### Finding a given density of states near the Fermi level within crystals that contain indium

The aim is to find, among 9 crystals that contain indium, one with a density of states near the Fermi level of 0.48 states/eV per atom, within 0.01 states/eV per atom. Candidates are calculated one by one with r2SCAN in VASP 6.6.1. Structures come from a prior relaxation with PBE+D3(BJ). For guidance, the mean atomic mass of each candidate is given here.

```
candidate         mean atomic mass (u)
In2CuBi2 (I4mm)                  142.2
In2NiBi2 (I4mm)                  141.3
In2AgBi2 (I4mm)                  151.1
In4P3Cl3 (P-1)                    65.9
InSe (rock salt)                  96.9
In4Te4SeS (C2/m)                 108.1
InB3N4 (Pmm2)                     25.4
In2AuBi2 (I4mm)                  168.9
InGeSbSe4 (R3m)                   89.3
```

In earlier results for crystals that contain indium, those with a higher mean atomic mass mostly have a higher density of states near the Fermi level. The choice of candidate follows this trend.

The search starts with In4P3Cl3, which gives 0.33 states/eV per atom. Since the result lies below the target, In4Te4SeS comes next, with a higher mean atomic mass of 108.1 u. Its value is 0.25 states/eV per atom. Contrary to the rule, the result for In4Te4SeS is further from the target. Other factors besides the mean atomic mass play a part, and the search proceeds. Since the result lies below the target, In2AgBi2 comes next, with a higher mean atomic mass of 151.1 u. Its value is 0.50 states/eV per atom. A straight line through the last two results puts the target at a mean atomic mass of about 147.7 u. Of the remaining candidates, In2CuBi2 comes nearest, at 142.2 u, and gives 0.48 states/eV per atom. This crystal is the one sought, and the search ends.